For SnS2 (CdI2 type), the strain normal to the plane is to be brought to -0.526 % within 0.100 % by choosing the biaxial strain in the (0001) plane. Runs use LDA in VASP. Runs are possible only at -1, -0.5, +0.5 and +1 %.

A first run is made at -0.5 %. It gives 0.547 %. +1 % is tried next because the value so far is too high and a crystal that is stretched in a plane usually gets thinner across it. The result is -1.149 %. The last two runs, joined by a straight line, point to about +0.45 %. The run is made at +0.5 %, the nearest setting, and gives -0.562 %. That meets the target of -0.526 % within the tolerance, so no further runs are needed.